Among 9 crystals that contain tungsten, we look for a formation energy of -0.2845 eV/atom, within 0.0400 eV/atom. Calculations with PBEsol in VASP 6.6.1 handle one candidate at a time. The following table shows the mean nearest-neighbour distance of each candidate. These values come from earlier calculations.

| candidate | structure | mean nearest-neighbour distance (Å) |
|---|---|---|
| InW3 | Fm-3m | 2.79 |
| Zr3WSi2 | Fmm2 | 2.67 |
| CrW3O12 | P4 | 1.78 |
| WMo3 | Cmmm | 2.71 |
| TaWSi | P3m1 | 2.56 |
| CuW | P4/mmm | 2.61 |
| WSnTe2S2 | Imm2 | 2.55 |
| AlWN2 | P3m1 | 1.89 |
| WSb2 | Pnnm | 2.74 |

Earlier results for crystals that contain tungsten show a pattern. Those with a larger mean nearest-neighbour distance mostly have a higher formation energy. That helps steer the search.

We start with WMo3. The calculation gives 0.0021 eV/atom. The result is too high. The next pick is TaWSi, with a smaller mean nearest-neighbour distance of 2.56 Å. It returns 0.1829 eV/atom. The guide misleads here. The result for TaWSi moved away from the target, showing that the mean nearest-neighbour distance is not everything. We keep going. Because the value is above the target, we look for a smaller mean nearest-neighbour distance and take WSnTe2S2 (2.55 Å). Its result is -0.2689 eV/atom. The result falls within the tolerance. This is the crystal the search set out to find.